This section locates the pressure at which the calculated lattice parameter a of Sc2ZnSi (P4/mmm) equals 3.301 Å, within 0.004 Å. All runs use PBEsol in VASP. No setting other than 0, 1.5, 3, 4.5 and 6 GPa can be sampled.

We start at 0 GPa and obtain 3.342 Å.

The value obtained so far is too high. It is known that pressure usually shortens the lattice parameters, so the search moves to 3 GPa and obtains 3.304 Å. No further adjustment is required, as this result meets the tolerance.